**KSnI2Br (Amm2): finding the pressure that gives the wanted lattice parameter c**

We calculate the lattice parameter c of KSnI2Br (Amm2) with r2SCAN in VASP 6.6.1 at several values of the pressure, and stop when it reaches 11.585 Å within 0.050 Å. We restrict the search to 0, 1.5, 3 and 6 GPa, since the setup allows runs at these settings only.

The first run, at 0 GPa, gives 12.333 Å. The last run leaves the value too high. It is known that pressure usually shortens the lattice parameters. Accordingly, the next run takes 1.5 GPa, giving 11.857 Å. A linear estimate from the last two runs puts the target near 2.4 GPa. We run the nearest available setting, 3 GPa, and get 11.583 Å. That meets the tolerance, and the search for 11.585 Å ends here.

The table below lists all runs described above, in the order in which we made them.

\begin{tabular}{lr}
\hline
pressure (GPa) & c (Å) \\
\hline
0 & 12.333 \\
1.5 & 11.857 \\
3 & 11.583 \\
\hline
\end{tabular}